Task: find the strain along [010] under uniaxial stress at which the band gap of Si2GeSnO8 (P2/m) reaches 2.833 eV, within 0.010 eV. Each trial is an r2SCAN calculation in VASP. Before these calculations, the structures had been relaxed with another method, PBE. For this exercise, the available settings are limited to 0, +1, +2 and +3 %.

A first calculation at +1 % yields 2.763 eV.

With the result below the target and only one run done, the direction is unclear. A run at +2 % gives 2.693 eV.

Taking a straight line through the last two points, the target falls at about 0.0 %. Running at the nearest setting, 0 %, gives 2.833 eV.

That is close enough to 2.833 eV to lie within the tolerance, so the search stops after three runs.